## Which of the sheets that contain bismuth has the wanted electron affinity

This entry records a search among 10 sheets that contain bismuth for an electron affinity of 4.69 eV, within 0.03 eV. I run r2SCAN+D3(BJ) in GPAW 26.7.0 for one candidate at a time.

The mean nearest-neighbour distance of each candidate is known from earlier calculations:

\begin{tabular}{lrr}
\hline
candidate & form & mean nearest-neighbour distance (Å) \\
\hline
BiSbTeSe2 & 2 layers & 2.90 \\
Bi2Se3 & 3 layers & 2.89 \\
SrBiS2F & 2 layers & 2.55 \\
BiSbTe2Se & single layer & 2.97 \\
Bi2S3 & single layer & 2.77 \\
Bi2TeSe2 & parallel, Se over Te & 2.94 \\
Bi2Te3 & single layer & 3.09 \\
Bi2Te2S & turned 180°, Te over S & 3.01 \\
BiSbTe3 & single layer & 3.05 \\
BiClO & 2 layers & 2.56 \\
\hline
\end{tabular}

In earlier results for sheets that contain bismuth, the mean nearest-neighbour distance and the electron affinity mostly move in opposite directions, with a larger mean nearest-neighbour distance usually meaning a smaller electron affinity. This guides my choice.

Starting with BiSbTe2Se, I obtain an electron affinity of 4.34 eV.

To bring the value up I go to a smaller mean nearest-neighbour distance: Bi2S3 at 2.77 Å gives 5.20 eV.

The last two results define a straight line that reaches the target at a mean nearest-neighbour distance of about 2.89 Å. Of the candidates not yet calculated, Bi2Se3 (2.89 Å) is closest, and its result is 5.03 eV.

The result is too high. Next is Bi2TeSe2, whose mean nearest-neighbour distance is larger at 2.94 Å, and it gives 4.71 eV.

This crystal meets the target within the tolerance, and I stopped after four runs.